Target transverse speed of sound: 2.715 km/s, within 0.060 km/s. Candidates: 12 crystals of four elements. Calculated one by one, PET-OMat-S, UPET. Mean atomic mass for all candidates, known beforehand:

\begin{tabular}{lrr}
\hline
candidate & structure & mean atomic mass (u) \\
\hline
La4Mn3FeSi4 & Pmm2 & 74.05 \\
MnFe2CoNi8 & Pmm2 & 57.93 \\
Si7GeSn2C2 & Cm & 44.22 \\
HfTi2MnO6 & R3 & 42.52 \\
MgCd5Te3Se3 & P3m1 & 100.51 \\
Mg2Co3Ni3C2 & P4mm & 42.55 \\
Ca3Ag3AsP2 & P-62c & 64.52 \\
Ta2WCN2 & P-6m2 & 97.63 \\
ZrMnCrOs & I-4m2 & 97.10 \\
TiNb2VO8 & C2/m & 34.38 \\
ZrTiNi8As4 & Cmmm & 64.88 \\
Ta2WMoP4 & Pm & 95.70 \\
\hline
\end{tabular}

Earlier results on crystals of four elements: as the mean atomic mass rises, the transverse speed of sound mostly falls. A higher mean atomic mass usually means a lower transverse speed of sound. This guides which candidate to try.

1. First calculation, MgCd5Te3Se3: 1.629 km/s.
2. This is below the target, so a crystal with a lower mean atomic mass is next: Ca3Ag3AsP2, with 64.52 u. It gives 2.712 km/s.

That matches the target of 2.715 km/s. This is the crystal we looked for.